# The volume per atom of crystals that contain germanium: a screening study

This search looks among 10 crystals that contain germanium for a volume per atom of 14.507 Å³ within 0.500 Å³. Candidates are taken one by one, and each is calculated with PBE in VASP. Each candidate is listed with its mean atomic mass, which is known beforehand.

| candidate | structure | mean atomic mass (u) |
|---|---|---|
| Ge2Sn | I4/mmm | 88 |
| TiSi2Ge4Sn | P-42m | 64 |
| CaPd2Ge2 | I4/mmm | 80 |
| NiGe | NiAs type | 66 |
| Cu2GeSbP | P4mm | 70 |
| LaGePb | P-6m2 | 140 |
| V2GeSn | R3m | 73 |
| Ta2GeSnO8 | I-4 | 57 |
| ZrTiGeO6 | P3m1 | 34 |
| La2Ni3Ge5 | Ibam | 82 |

For crystals that contain germanium, earlier results suggest that the volume per atom is mostly larger where the mean atomic mass is higher. We use this as a guide. Cu2GeSbP is the first candidate. Its result is 19.894 Å³. The result is too high. Going to a lower mean atomic mass leads us to ZrTiGeO6 (mean atomic mass 34 u), with a result of 10.065 Å³. A linear estimate from the last two results places the target near a mean atomic mass of 50 u. The nearest remaining candidate is Ta2GeSnO8 (57 u), which yields 11.584 Å³. The result is too low. Going to a higher mean atomic mass leads us to NiGe (mean atomic mass 66 u), with a result of 14.239 Å³. With this result inside the tolerance, the search stops here, after four runs.